At which strain along [010] under uniaxial stress does the mean nearest-neighbour distance of AlGa3In2P6 (Cm) come to 2.384 Å, within 0.001 Å? We answered this with PET-OMAD-S calculations in UPET 0.3.1. Only -3, -1.5, 0, +1.5 and +3 % are available as settings for the runs.

We started at 0 %. This gives 2.387 Å. The current result is too high. Because stretching a crystal usually moves its atoms apart, the search moved to -3 %, which gave 2.378 Å. A straight line through the last two runs reaches the target at about -1.0 %. The nearest available setting is -1.5 %, which gives 2.384 Å. This meets the target within the tolerance. The search required three runs.